**On the choice of pressure that gives K6CrIrF12 (R-3m) a desired lattice parameter a**

For K6CrIrF12 (R-3m), the aim is to find the pressure at which the lattice parameter a comes to 6.228 Å within 0.010 Å. Calculations with PET-OMat-S+D3(BJ), carried out in UPET 0.3.1, settle the matter. It should be kept in mind that the available settings are restricted to 0, 2, 4 and 8 GPa, and no calculation can be performed between or beyond them.

We begin at 0 GPa, where the calculation gives 6.335 Å. It is known that pressure usually shortens the lattice parameters. With the current value too high, this fixes the side on which the search must continue, and the run with 4 GPa returned 6.149 Å. On a linear estimate based on the last two runs the target lies at roughly 2.3 GPa. Of the settings available, 2 GPa comes closest, and there the result is 6.226 Å. This lies within the tolerance, and the search ends here.

The table below summarises the full sequence of runs just described, from the first to the last.

```
pressure (GPa)  a (Å)
0               6.335
4               6.149
2               6.226
```